Here I determine the pressure at which Zr3Ni3Sb4 (I-43d) reaches a mean nearest-neighbour distance of 2.5756 Å, within 0.0020 Å, by calculation with PBEsol in the unnamed code. The settings available to me are 0, 2.5, 5 and 7.5 GPa, and nothing in between.

At 0 GPa I obtain 2.5903 Å. The result is too high. I know that pressure usually brings the atoms closer together, so the next setting is 2.5 GPa. It gives 2.5763 Å. The result lies within the tolerance, and I end the search.